### ZnSiN2 (Pna2_1): locating a target onset of strong absorption as a function of shear strain between [100] and [010]

The shear strain between [100] and [010] required for the onset of strong absorption of ZnSiN2 (Pna2_1) to reach 6.715 eV, within a tolerance of 0.004 eV, is located by a series of r2SCAN (shifted to the DD-RSH-CAM gap) runs in VASP. The accessible settings were limited to 0, +1.8, +3.6 and +5.4 %, and no intermediate values were considered.

The first run, at 0 %, gives 6.763 eV. The value from the first run at an extreme setting was found to be too high, which left settings on one side only. +3.6 % was taken next and gave 6.717 eV. The target of 6.715 eV is thus met within the tolerance, and no further runs were required.